The pressure at which CoRuSi4 (P4/mmm) attains a lattice parameter a of 3.72 Å, within 0.01 Å, is sought through calculations with PBEsol in VASP. The computed data cover only the settings 0, 4, 8, 12 and 16 GPa.

Run one, at 4 GPa, gives 3.68 Å. It is known that pressure usually shortens the lattice parameters. As the value obtained so far is too low, 0 GPa is chosen next and yields 3.71 Å. This is within the tolerance of the target, and the search ends.